This search looked for a crystal among 12 crystals of the NiAs type whose density was 6.9 g/cm³ to within 0.3 g/cm³. Each candidate was calculated separately with PBEsol in the unnamed code. Each candidate is listed below with its mean atomic mass, which was known before the search.

```
candidate,mean atomic mass (u)
KBr,59.5
ScTe,86.3
PdSb,114.1
CdTe,120.0
KH,20.1
KI,83.0
TaN,97.5
CaO,28.0
ZrC,51.6
BiN,111.5
PdTe,117.0
CrAs,63.5
```

Among crystals of the NiAs type, a higher mean atomic mass had mostly gone with a higher density in earlier results, and the choice was guided by this. The search began with PdTe, whose density came out as 9.2 g/cm³. Being too high, the value called for a crystal with a lower mean atomic mass. TaN, at 97.5 u, was chosen and gave 15.3 g/cm³. TaN went against the expected trend, moving the result away from the target. Since mean atomic mass did not account for this alone, the search continued. Since the last result exceeded the target, KH was tried next, as its mean atomic mass of 20.1 u was lower. It gave 1.5 g/cm³. The last two results, joined by a straight line, suggested a mean atomic mass of about 50.4 u. The next run was therefore for ZrC, at 51.6 u, and gave 6.7 g/cm³. This crystal was within the tolerance of the target, and the search ended after four runs.